Solution: tuning the volume per atom of Sc3BiO6 (R3) through the share of Sc replaced by Al

Here I determine the share of Sc replaced by Al at which Sc3BiO6 (R3) reaches a volume per atom of 10.43 Å³, within 0.10 Å³, by calculation with PBEsol in GPAW 26.7.0. The settings available to me are 0, 33.3, 66.7 and 100 %, and nothing in between.

Starting at 0 %, I get 12.47 Å³. Starting from the extreme setting gave a value that is too high, so I move inward to 66.7 %. The result is 10.44 Å³. With this I have met the target of 10.43 Å³ after two runs.